Which of 9 crystals that contain strontium reaches a mean nearest-neighbour distance of 2.740 Å, within 0.030 Å? To answer this, I computed the mean nearest-neighbour distance of one candidate at a time with PBEsol in VASP. I list below the mean atomic mass of each candidate, which is known in advance.

```
candidate    structure  mean atomic mass (u)
Sr2ZrTiO6        Fm-3m                 41.03
SrZnO2            R-3m                 46.25
Sr2MgMoO6         I4/m                 39.15
Rb2SrZnF6       P4/mmm                 43.79
SrCr7O12          Im-3                 32.18
SrSi2        CdI2 type                 47.93
Sr3Zr3Sn2C2      P-4m2                 79.80
SrCaPCl         P4/mmm                 48.53
SrMnAgAs2        I-4m2                 80.05
```

Within crystals that contain strontium, earlier calculations show that the mean nearest-neighbour distance mostly rises together with the mean atomic mass, such that a higher mean atomic mass means a larger mean nearest-neighbour distance. The search followed this trend.

The first candidate was Sr2ZrTiO6, for which I obtained a mean nearest-neighbour distance of 2.137 Å. The value falls short of the target. I therefore chose a candidate with a higher mean atomic mass, namely Sr3Zr3Sn2C2 (79.80 u), and obtained 2.557 Å. That is too low. Moving to a higher mean atomic mass, I calculated SrMnAgAs2, whose mean atomic mass is 80.05 u, and found 2.720 Å. This agrees with 2.740 Å within the tolerance, so no further candidates needed to be examined.